This search looks for the pressure that brings the density of Sc2O3 (R-3c) to 3.970 g/cm³ within 0.005 g/cm³, using LAMMPS with rigid-ion Morse. You can choose from 0, 2, 4 and 6 GPa. Other settings cannot be run.

Our first setting is 0 GPa, which gives 3.900 g/cm³. We know that pressure raises the density. With the current value too low, the workflow steps to 2 GPa and obtains 3.937 g/cm³. From the last two runs, a linear estimate lands at about 3.8 GPa. The closest setting we have is 4 GPa. There the value is 3.972 g/cm³. This is within the tolerance of the target, so the search stops here.

All runs are summarised in the following table, kept in the order in which they ran.

| pressure (GPa) | density (g/cm³) |
|---|---|
| 0 | 3.900 |
| 2 | 3.937 |
| 4 | 3.972 |